Using VASP 6.6.1 with r2SCAN+D3(BJ), I determine which of 8 point defects in crystals that contain selenium has a change in volume per atom of −0.571 %, to within 0.050 %, by calculating one candidate after another. Before starting, I collect the known distance to the site's neighbours of each candidate from earlier calculations in a table.

| candidate | crystal structure | defect | mean distance to neighbours (Å) |
|---|---|---|---|
| HfSn2SeS5 | P3m1 | Cl-doped, cell of 36 atoms | 2.74 |
| InSe | R3m | Cd-doped, cell of 28 atoms | 2.69 |
| WMoSe2S2 | P-3m1 | Fe-doped, cell of 36 atoms | 2.46 |
| Sn3Se4S2 | P-3m1 | 25% P | 2.50 |
| TiSnSe4 | P3m1 | Sb-doped, cell of 24 atoms | 2.83 |
| GaIn2SeS3 | P3m1 | Sb-doped, cell of 28 atoms | 2.76 |
| WMoTe2Se2 | P3m1 | I-doped, cell of 36 atoms | 2.76 |
| TaWTe2Se2 | P3m1 | As-doped, cell of 24 atoms | 2.58 |

Among point defects in crystals that contain selenium, a larger distance to the site's neighbours has mostly gone with a larger change in volume per atom in earlier results. I let this guide my choice. The first candidate is Cd-doped InSe, which gives −0.960 %. With the result below the target, I go to a larger distance to the site's neighbours and calculate Sb-doped GaIn2SeS3 (2.76 Å). It gives 1.046 %. From a straight line through the previous two points, I expect the target at a distance to the site's neighbours of roughly 2.70 Å. I calculate Cl-doped HfSn2SeS5 (2.74 Å), the nearest one left, and obtain −0.033 %. After three runs I end the search here. By the results so far and the rule I followed, the distance to the site's neighbours of the wanted crystal should lie between 2.69 Å and 2.74 Å. None of the remaining candidates has a value in that range. The nearest I came was −0.960 %, for Cd-doped InSe.